The question was what strain along [11-20] under uniaxial stress brings the volume per atom of Pb4Se3S (R-3m) to 27.896 Å³, give or take 0.010 Å³. I searched for the answer with PBEsol in VASP 6.6.1. Any run I do has to be at one of -1, 0, +1 and +2 %, as no other settings are possible.

My first run, at 0 %, gave 27.705 Å³. The value so far was too low. Since stretching a crystal usually gives it more volume, I knew which side to go to, and the next run at +1 % gave 27.801 Å³.

A linear estimate from the two latest runs gives about +2.0 %. The nearest available setting is +2 %, and there the result was 27.894 Å³. That meets the target: at +2 % the value is 27.894 Å³. It took three runs in all.